Which of 12 crystals of four elements has a formation energy of -2.490 eV/atom, within 0.100 eV/atom? We calculated the formation energy with PBEsol in VASP 6.6.1, one candidate at a time. The known mean atomic mass of every candidate is listed below.

```
candidate	mean atomic mass (u)
ZrTi2VO8 (Cm)	30.5
MgTi4ZnS8 (F-43m)	38.4
Li2TaAgO4 (P-6m2)	45.8
InCuAgAu (P3m1)	120.8
MgMnC2O6 (R-3)	19.9
LuYAl2O6 (R32)	41.4
Cd2HgSe2S (I-4m2)	102.6
TiGaAgRu (I-4m2)	81.6
Nb4Zn3In6Si3 (Pmm2)	83.8
Cs2LiInCl6 (Fm-3m)	60.0
Zn4CdAu2Pd (R-3m)	109.3
YTaGe2O8 (I-4m2)	45.3
```

Among crystals of four elements, a higher mean atomic mass mostly goes with a higher formation energy, according to earlier results. This trend guided the search. The first calculation, for Zn4CdAu2Pd, gives -0.243 eV/atom. The result exceeds the target. YTaGe2O8, with its lower mean atomic mass of 45.3 u, gives -2.486 eV/atom. This is the crystal that was sought.